Target: a band gap of 1.756 eV for Mg2AlTlCl8 (Cmmm), within 0.004 eV. To get there, the pressure is changed and each run is calculated in CP2K 2026.2 with PBE+D3. The crystal structures were relaxed beforehand with PBEsol. The available settings are 0, 0.5, 1, 1.5 and 2 GPa, and no others can be run.

Beginning with 1 GPa, the value comes out at 1.764 eV.

With the value above target, the next run goes to 2 GPa to see the trend. It gives 1.735 eV.

The last two runs, joined by a straight line, put the target near 1.28 GPa. Next is 1.5 GPa, the nearest available, with 1.754 eV.

Target reached, and the search ends after three runs.